Using VASP with LDA, the band gap was computed candidate by candidate to find which of 10 crystals that contain magnesium comes to 3.173 eV within 0.100 eV.

The formation energy of each candidate, known from earlier calculations, is listed in the following table.

```
candidate  structure  formation energy (eV/atom)
MgZnTe2         P3m1                      -0.591
CaMg3O8          R-3                      -2.169
MgGe2SnN4         Cm                      -0.372
MgP2O6          C2/m                      -2.562
MgZn2S3         P3m1                      -1.086
MgSb2         I4/mcm                      -0.058
MgGaInO4         R3m                      -2.384
Mg3GaN         Pm-3m                      -0.535
MgSc3O         Pm-3m                      -1.446
MgWO4           P2/c                      -2.797
```

In earlier results for crystals that contain magnesium, a higher formation energy usually came with a smaller band gap. Candidates were selected with this in mind. Calculation starts with MgP2O6, which gives 5.103 eV. The value lies above the target. The search therefore moves to MgSc3O, whose formation energy of -1.446 eV/atom is higher, and obtains 0.000 eV. A straight line through the last two results puts the target at a formation energy of about -2.140 eV/atom. Of the remaining candidates, CaMg3O8 comes nearest (-2.169 eV/atom) and gives 3.141 eV. Hence this crystal is the one being looked for, and no further candidates need to be examined.